Which of the 9 crystals that contain phosphorus has a band gap of 1.900 eV? A result within 0.040 eV is accepted, and the band gap is obtained for each candidate separately from r2SCAN+D3(BJ)-ATM calculations in the unnamed plane-wave code. All structures used here had been relaxed beforehand, with PBE.

The following table gives the known mean atomic mass of every candidate.

```
candidate         mean atomic mass (u)
Al2Ga3AsP4 (R3m)                    46
TaSbP4O10 (Pc)                      37
Ga3As2P (Imm2)                      65
Al4GaP5 (R3m)                       33
GaIn4P5 (R3m)                       68
Ga5As4P (R3m)                       68
AlGaIn3P5 (Pm)                      60
Al2GaIn2P5 (Pm)                     51
Al7Ga2InP10 (Pm)                    38
```

For crystals that contain phosphorus, earlier results indicate that the band gap is mostly smaller where the mean atomic mass is higher. This trend is used in choosing the next candidate.

A first calculation is made for Al2Ga3AsP4, giving 1.647 eV. Since the result falls short of the target, the next candidate should have a lower mean atomic mass. TaSbP4O10 is chosen (37 u), and 1.920 eV is obtained. Since the target of 1.900 eV is met within the tolerance, this crystal is taken as the answer.